For TiO2 (rutile), the shear strain between [001] and [100] giving an effective hole mass of 3.213 mₑ within 0.020 mₑ is searched for, using PBEsol as implemented in VASP 6.6.1. The settings considered here are restricted to 0, +1.5, +3 and +4.5 %.

Starting at 0 %, the calculation gives 2.891 mₑ. The first calculation used the setting at one end of the range and gave a value below the target. The search was accordingly restricted to the remaining side, where +1.5 % yielded 2.917 mₑ.

The previous step fell short in the right direction. The next run is therefore made at +3 %, giving 3.011 mₑ. The last step went in the right direction but not far enough, so +4.5 % is tried next. It gives 3.200 mₑ. The result is therefore sufficiently close to the target of 3.213 mₑ, and no further runs were needed.